### Control of the volume per atom of ZrSiC2 (R3m) through the biaxial strain in the (0001) plane

The aim was a volume per atom of 13.761 Å³ for ZrSiC2 (R3m), within 0.040 Å³, by varying the biaxial strain in the (0001) plane. Calculations used PBE in VASP. Only 0, +1.5, +3 and +4.5 % are available as settings for the runs.

The run at 0 % gives 13.464 Å³. The current result is too low. Because stretching a crystal usually gives it more volume, the search moved to +3 %, which gave 14.056 Å³. The linear estimate is +1.5 %. The nearest setting we can use is +1.5 %. It gives 13.761 Å³. This lies within the tolerance, which ends the search after three runs.